Among 11 crystals that contain oxygen, one is sought whose mean nearest-neighbour distance is 2.2808 Å, within 0.0200 Å. Each candidate is calculated in turn, using SevenNet-0 in SevenNet. The candidates and their known values of mean atomic mass are shown below.

| candidate | structure | mean atomic mass (u) |
|---|---|---|
| Ca2In2O5 | Ima2 | 43 |
| LiTaNbAgO6 | R3 | 48 |
| Ba2NbBiO6 | Amm2 | 67 |
| Hf2N2O | Cmc2_1 | 80 |
| MgScGaO4 | R3m | 29 |
| BaZrAl2O6 | I-42m | 38 |
| Hf2CO | R-3m | 96 |
| Ce2SO2 | P-3m1 | 69 |
| TiNbO4 | Cmmm | 34 |
| Sr2TaSbO6 | P4/mmm | 57 |
| Cd3SnO | Pm-3m | 94 |

The choice is guided by earlier results. For crystals that contain oxygen, those with a higher mean atomic mass mostly show a larger mean nearest-neighbour distance.

1. The search begins with BaZrAl2O6, which gives 2.0410 Å.
2. This is too low. So the next candidate should have a higher mean atomic mass. It is Ba2NbBiO6, with a mean atomic mass of 67 u. It gives 2.1557 Å.
3. The value is too low. So the search moves to a higher mean atomic mass. The next candidate is Hf2N2O (80 u), which gives 1.9815 Å.
4. The value for Hf2N2O does not follow the rule of thumb. It moved away from the target. Other factors besides the mean atomic mass matter. The search continues. Since the result is below the target, we turn to a crystal with a higher mean atomic mass, namely Hf2CO (96 u). It gives 2.2681 Å.

The value is close enough to 2.2808 Å. This crystal is therefore the answer.